## Tuning the minimum direct gap of ZrHfO4 (P-4m2) by biaxial strain in the (001) plane

At which biaxial strain in the (001) plane does the minimum direct gap of ZrHfO4 (P-4m2) come to 4.31 eV, within 0.02 eV? I settle this with PBEsol calculations in PySCF 2.15.1. The geometries had been relaxed with PBE before I ran these calculations. I can run the calculations only at the following settings: -1.2, 0, +1.2 and +2.4 %.

My first calculation is at 0 %, with a result of 4.26 eV. Too low so far. Since a single point does not tell me the direction, I run at −1.2 % as well and obtain 4.34 eV. The search ends without a match. Neighbouring settings −1.2 % and 0 % bracket the target of 4.31 eV, yet both results stay outside the tolerance. I record −1.2 % as the closest, with 4.34 eV, and note that linear interpolation puts the target at about −0.7 %.